### Exercise: choosing from yttrium-doped crystals that contain oxygen by change in volume per atom

Using HSE06 in the unnamed code, we calculated the change in volume per atom of one candidate at a time, looking among 10 yttrium-doped crystals that contain oxygen for a value of -1.38 % within 0.20 %.

Earlier calculations had given the distance to the site's neighbours for every candidate. These values are collected in the following table.

```
candidate  crystal structure                     defect  mean distance to neighbours (Å)
SrSc2O4                 Cmcm  Y-doped, cell of 42 atoms                            2.367
Sr2GeO4                 Ama2  Y-doped, cell of 28 atoms                            2.210
ScNbO4                  P2/c  Y-doped, cell of 24 atoms                            2.243
IrO2                P4_2/mnm  Y-doped, cell of 24 atoms                            2.145
CuScO2              P6_3/mmc  Y-doped, cell of 32 atoms                            2.229
SrTiO3                I4/mcm  Y-doped, cell of 40 atoms                            2.669
La3NbO7                 Pnma  Y-doped, cell of 44 atoms                            2.326
LaCO                    C2/m  Y-doped, cell of 24 atoms                            2.308
CaRuO3                P6_322  Y-doped, cell of 30 atoms                            2.286
TiO2                I4_1/amd  Y-doped, cell of 54 atoms                            2.170
```

The choice was guided by earlier results for yttrium-doped crystals that contain oxygen: among them, a larger distance to the site's neighbours mostly came with a smaller change in volume per atom.

1. For the first candidate, Y-doped TiO2, the calculation gave 2.62 %.
2. Being too high, the result led to the choice of Y-doped La3NbO7, a crystal with a larger distance to the site's neighbours of 2.326 Å, which yielded -0.87 %.
3. According to a straight line through the two latest points, the target corresponded to a distance to the site's neighbours near 2.349 Å. We chose Y-doped SrSc2O4, whose distance to the site's neighbours of 2.367 Å came closest, and obtained -1.41 %.

The result was within the tolerance of the target, which identified this crystal as the one sought.